Among 11 crystals that contain molybdenum, one with an effective electron mass of 3.147 mₑ, within 0.090 mₑ, is sought. The effective electron mass is calculated for one candidate after another with PBEsol in VASP. The candidates are listed below together with their band gap, taken from earlier calculations.

```json
[
  {"candidate": "CsLiMoS4", "structure": "F-43m", "band gap (eV)": 1.5},
  {"candidate": "Nb2MoO8", "structure": "Cmm2", "band gap (eV)": 1.3},
  {"candidate": "BeMoO4", "structure": "F-43m", "band gap (eV)": 4.0},
  {"candidate": "Ag6MoGeS8", "structure": "Pm", "band gap (eV)": 0.5},
  {"candidate": "Rb3Mo2Cl9", "structure": "P6_3/mmc", "band gap (eV)": 0.6},
  {"candidate": "Zn3MoN4", "structure": "Pmc2_1", "band gap (eV)": 0.5},
  {"candidate": "KLiMoO4", "structure": "Cm", "band gap (eV)": 4.0},
  {"candidate": "Ba2SrTiMoO8", "structure": "R3m", "band gap (eV)": 2.8},
  {"candidate": "Sr2ZnMoO6", "structure": "I4/m", "band gap (eV)": 2.2},
  {"candidate": "AuMo2SbO8", "structure": "P2", "band gap (eV)": 0.7},
  {"candidate": "Sr2CaMoO6", "structure": "I4/m", "band gap (eV)": 2.3}
]
```

Earlier results for crystals that contain molybdenum show that a larger band gap mostly goes with a larger effective electron mass. This is used to guide the choice.

Sr2CaMoO6 is calculated first and yields 0.946 mₑ.

The value lies below the target. The next candidate, BeMoO4, has a larger band gap (4.0 eV) and yields 4.020 mₑ.

Too high a value is obtained, so the search moves to a smaller band gap. For Ba2SrTiMoO8, with 2.8 eV, the result is 3.083 mₑ.

The crystal sought is thus found after three runs.